Pressure as a handle on the linear thermal expansion coefficient at 300 K of AlCuO2 (R-3m)

I looked for the pressure that brings the linear thermal expansion coefficient at 300 K of AlCuO2 (R-3m) to 5.70 ×10⁻⁶/K, within 0.06 ×10⁻⁶/K, using PBEsol in VASP. Only 0, 2, 4, 6 and 8 GPa are available as settings for the runs, so intermediate values can't be checked directly.

At 0 GPa, the first calculation comes out at 6.59 ×10⁻⁶/K.

Since the first run used an extreme setting and its value was too high, the search can only move one way from there. The next run, with 2 GPa, gave 6.23 ×10⁻⁶/K.

That was a step in the right direction but too small. At 4 GPa, further on, the result is 5.93 ×10⁻⁶/K.

A straight line through the last two runs hits the target at about 5.5 GPa. The nearest setting available is 6 GPa, which gives 5.66 ×10⁻⁶/K.

Good enough, as it's inside the tolerance, and the search ends there.